For LiAuSn2 (P-3m1), the strain along [0001] under uniaxial stress that brings the volume per atom to 22.387 Å³ within 0.010 Å³ was sought through calculations with r2SCAN in VASP. The settings available for the runs are limited to -1.5, -1, -0.5 and 0 %.

Initially, a value of 22.634 Å³ was obtained at 0 %. Because stretching a crystal usually gives it more volume, a value that is too high indicates on which side the next setting should lie. Accordingly, -1 % was tried, with a result of 22.476 Å³.

A straight line through the last two runs reaches the target at about -1.56 %. The nearest available setting, -1.5 %, gave 22.393 Å³. With this, the target was reached to within the tolerance after three runs in total.